To find a crystal among 15 indium-doped crystals with a change in volume per atom of 1.056 %, within 0.100 %, the candidates were calculated one by one with PBE, using VASP. Earlier calculations had provided the distance to the site's neighbours for every candidate. These values are given in the following table.

| candidate | crystal structure | defect | mean distance to neighbours (Å) |
|---|---|---|---|
| Mg2ZnCu3 | R-3m | In-doped, cell of 24 atoms | 2.6132 |
| Ge2SnTeSe2 | P3m1 | In-doped, cell of 24 atoms | 2.9385 |
| ZnCdHgTe3 | P3m1 | In-doped, cell of 24 atoms | 2.8968 |
| Ba2ZrPbO6 | P4/mmm | In-doped, cell of 40 atoms | 2.1693 |
| Si7Ge | Cm | In-doped, cell of 32 atoms | 2.5442 |
| SiGe5 | Cm | In-doped, +1.5% biaxial strain in the (11-20) plane, cell of 24 atoms | 2.6155 |
| ScTiN2 | Pmmn | In-doped, cell of 32 atoms | 2.2595 |
| ZnHgTeSe | R3m | In-doped, cell of 28 atoms | 2.8774 |
| ZnCdTe2 | P3m1 | In-doped, cell of 36 atoms | 2.9092 |
| MgZnGe2O6 | R3 | In-doped, cell of 40 atoms | 2.2087 |
| SnO2 | P4_2/mnm | In-doped, cell of 24 atoms | 2.1671 |
| Cd2SnO4 | Imma | In-doped, cell of 28 atoms | 2.1665 |
| Si3SnO8 | C2/m | In-doped, cell of 36 atoms | 2.1147 |
| ZrHfGe2O8 | I-4 | In-doped, cell of 24 atoms | 2.0556 |
| SiGeN2O | P2_1 | In-doped, cell of 30 atoms | 2.0827 |

Earlier results for indium-doped crystals showed that those with a larger distance to the site's neighbours mostly had a smaller change in volume per atom, and this guided the choice of candidates.

The first candidate was In-doped ScTiN2, whose change in volume per atom came out as 2.298 %. The result was too high. A candidate with a larger distance to the site's neighbours was therefore chosen, In-doped Mg2ZnCu3 at 2.6132 Å, and it gave 2.735 %. The calculation for In-doped Mg2ZnCu3 did not follow the rule of thumb and led away from the target, so the distance to the site's neighbours was not the only factor. Further candidates were then tried. Since the result was too high, the next candidate was chosen with a larger distance to the site's neighbours. This was In-doped Ge2SnTeSe2 (2.9385 Å), which gave −0.854 %. Since the result was too low, the next candidate was chosen with a smaller distance to the site's neighbours. This was In-doped SiGe5 (2.6155 Å), which gave 1.230 %. The value exceeded the target, and In-doped ZnHgTeSe, whose distance to the site's neighbours of 2.8774 Å was larger, was calculated next. It gave 2.604 %. With In-doped ZnHgTeSe, the value moved further from the target, against expectation. This indicated that other factors besides the distance to the site's neighbours played a part, and the search continued. To bring the value down, the search moved to a larger distance to the site's neighbours: In-doped ZnCdTe2, with 2.9092 Å, gave 1.120 %. The search therefore ended with this crystal, which came within the tolerance of the target.